# Screening crystals of two elements by density

I looked for a crystal among 14 crystals of two elements with a density of 2.65 g/cm³ within 0.50 g/cm³, calculating one candidate at a time with LDA in SIESTA 5.4.2.

Each candidate's mean atomic mass is known beforehand and listed here.

```
candidate            mean atomic mass (u)
Ge7C (Amm2)                         65.05
Al3Ni2 (P-3m1)                      39.67
ScAu2 (cubic Laves)                146.30
GaTe (I4/mcm)                       98.66
ZrV2 (cubic Laves)                  64.37
CuCl (zinc blende)                  49.50
MgO (P4_2/mnm)                      20.15
WS3 (P4/ncc)                        70.00
IrW (P4/mmm)                       188.03
Ta3Rh (Pm-3n)                      161.44
InSb (wurtzite)                    118.29
MgF2 (fluorite)                     20.77
WSb2 (Pnnm)                        142.45
Ta3Mo5 (Pmmm)                      127.82
```

In earlier results for crystals of two elements, the density was mostly higher where the mean atomic mass was higher. I took this as the guide for the search. For GaTe, the first candidate, the result is 6.34 g/cm³. Too high. I moved to a lower mean atomic mass with ZrV2 (64.37 u), which gives 6.87 g/cm³. Against the rule of thumb, ZrV2 moved the value away from the target. The mean atomic mass evidently does not decide alone. I continued from there. Since the value is too high, the next choice is MgF2, whose mean atomic mass is lower at 20.77 u. The result is 3.56 g/cm³. The result is above the target, so I took MgO, with a lower mean atomic mass of 20.15 u. It gives 2.73 g/cm³. MgO gives 2.73 g/cm³, which meets the target. The search took four runs.